The question is which of 12 crystals of two elements has a phonon-limited resistivity at 300 K of 2.9 μΩ cm, within 0.7 μΩ cm. The phonon-limited resistivity at 300 K is calculated for one candidate at a time with PBEsol in the unnamed code.

From earlier calculations, the Fermi velocity of each candidate is already known:

| candidate | mean Fermi velocity (×10⁵ m/s) |
|---|---|
| LiPd (CsCl type) | 7.376 |
| Nb3W (P4/mmm) | 5.611 |
| RhRu (P4/nmm) | 5.542 |
| NiMo3 (Cu3Au type) | 5.391 |
| Ta3Nb (P4/mmm) | 5.197 |
| NiRh2 (Immm) | 2.710 |
| Ta2V (I4/mmm) | 4.047 |
| TiC (rock salt) | 5.573 |
| Ag3Pd (Cu3Au type) | 8.874 |
| AlRu (NiAs type) | 5.748 |
| Pt3Ru (P4/mmm) | 3.658 |
| PtMo (Pmma) | 3.781 |

The choice of candidates is guided by earlier results for crystals of two elements, in which a higher Fermi velocity has mostly gone together with a lower phonon-limited resistivity at 300 K.

For the first candidate, NiMo3, the calculated phonon-limited resistivity at 300 K is 11.4 μΩ cm. Being too high, this calls for a candidate with a Fermi velocity that is higher. LiPd, at 7.376 ×10⁵ m/s, gives 3.4 μΩ cm. This is the crystal we were looking for, so the search stops here.